At which strain along [010] under uniaxial stress does the band gap of MgSnO2 (P2_1/m) reach 2.524 eV, within 0.005 eV? LAK calculations in VASP answer this. The answer is limited to the computed settings, which are -1, -0.5, 0, +0.5 and +1 %.

A first calculation at 0 % yields 2.461 eV. The value lies below the target, and a probe at -0.5 % follows to find the direction. It returns 2.440 eV.

Drawing a straight line through the last two runs puts the target near +1.50 %. The closest available setting is +1 %, which gives 2.522 eV. This value is close enough to 2.524 eV, so no further runs are needed. Total: three runs.